At which biaxial strain in the (0001) plane does the density of W2TeSe2S (P3m1) reach 8.89 g/cm³, within 0.02 g/cm³? Calculations with rev-vdW-DF2 in Quantum ESPRESSO 7.5 answer this question. At present, runs can be set up at -0.8, 0, +0.8 and +1.6 % only.

At 0 %, the first run gives 8.99 g/cm³.

So far the value is too high. Since stretching a crystal usually lowers its density, the next setting lies on the side that corrects this, and +1.6 % gives 8.77 g/cm³.

From a linear estimate through the last two runs, the target lies at about +0.73 %. The closest setting, +0.8 %, gives 8.88 g/cm³.

The target of 8.89 g/cm³ is met within the tolerance, and no further runs are needed.

In the table that follows, each run is given in the order in which it was performed.

| strain (%) | density (g/cm³) |
|---|---|
| 0 | 8.99 |
| 1.6 | 8.77 |
| 0.8 | 8.88 |